A crystal with a chosen effective hole mass among crystals that contain bromine

Task: among 11 crystals that contain bromine, find one with an effective hole mass of 2.655 mₑ, within 0.070 mₑ. Method: LDA. Program: GPAW 26.7.0. One candidate per run. Before these calculations, the structures had been relaxed with PBE+D3(BJ). The candidates and their minimum direct gap, as known from earlier calculations, are as follows.

```
candidate       minimum direct gap (eV)
Br2Cl3F3 (Cm)                       1.6
BiBr3 (P-31m)                       2.4
BiBrO (P4/nmm)                      2.1
As4P3Br3 (Cm)                       0.3
BeBr2 (Ibam)                        5.1
GaAgBr4 (C2/m)                      1.0
LiAlBr4 (Cmmm)                      2.1
ScAgBr4 (P2/m)                      1.2
ScAuBr4 (C2/m)                      0.7
MgZnBr4 (P2/m)                      3.1
GaAuBr4 (C2/m)                      1.5
```

Earlier results for crystals that contain bromine show a trend. Those with a larger minimum direct gap mostly have a larger effective hole mass. This guides the choice of candidates. The first candidate, MgZnBr4, gives 1.093 mₑ. Below the target. Next candidate: BeBr2, with a larger minimum direct gap of 5.1 eV. Result: 2.631 mₑ. This is the crystal we were looking for. No further candidate is needed.